Using PET-OMAD-S in UPET, we look for the biaxial strain in the (010) plane that brings the density of Ti2VMoSi4 (Pmm2) to 5.16 g/cm³, within 0.02 g/cm³. Any answer must be taken from the settings that can actually be run, which are -3, -1.5, 0, +1.5 and +3 %.

The search begins with a run at 0 %, giving 5.24 g/cm³. As stretching a crystal usually lowers its density, and the result so far is too high, +1.5 % is tried next. It yields 5.15 g/cm³. That is within the tolerance, and the search is complete. Interpolated between the runs, the setting for exactly 5.16 g/cm³ is about +1.33 %.